The pressure needed for a given lattice parameter a of Cd5SeS4 (R3m)

The question here is at which pressure the lattice parameter a of Cd5SeS4 (R3m) reaches 4.153 Å, within 0.006 Å. Calculations with Stillinger-Weber in LAMMPS answer it. Since the calculations can only be done at 0, 2, 4 and 6 GPa, the question really comes down to which of these settings gets closest.

I started at 2 GPa, which gives 4.111 Å. The current result is too low, and pressure usually shortens the lattice parameters. Putting those two together, the next setting to try was 0 GPa. It gave 4.155 Å. That is within the tolerance, so the search stops here. By interpolation between the runs, the setting for exactly 4.153 Å is about 0.09 GPa.